Here is how I searched 11 crystals of four elements for an effective electron mass of 0.305 mₑ, within 0.030 mₑ. The runs used r2SCAN in VASP 6.6.1, one candidate at a time. Below is what earlier calculations give for the band gap of each candidate.

```
candidate           band gap (eV)
Li2CdGeTe4 (I-42m)           1.08
MgCdC2S6 (R-3)               1.13
BaCuAgO2 (C2/c)              2.14
CsKCdSe2 (P-4m2)             1.25
Cd2Pb3Te3Se2 (Cm)            1.21
MgSnPbS3 (P3m1)              0.35
KGeAsO (R3m)                 0.92
CsZnAs3O6 (R3)               3.40
SrCd2AsP (P4mm)              1.07
Li4ZrTiO6 (C2)               3.44
MgWPb2O6 (Fm-3m)             2.79
```

The choice follows a trend seen for crystals of four elements: where the band gap is larger, the effective electron mass is mostly larger too.

1. I started with Li4ZrTiO6, which gave 1.095 mₑ.
2. The value was too high, so the next candidate needed a smaller band gap. Cd2Pb3Te3Se2 has 1.21 eV. Its result was 0.655 mₑ.
3. The result was above the target. So I went to a smaller band gap and chose MgSnPbS3 (0.35 eV). That gave 0.309 mₑ.

This one fits, so I stopped here.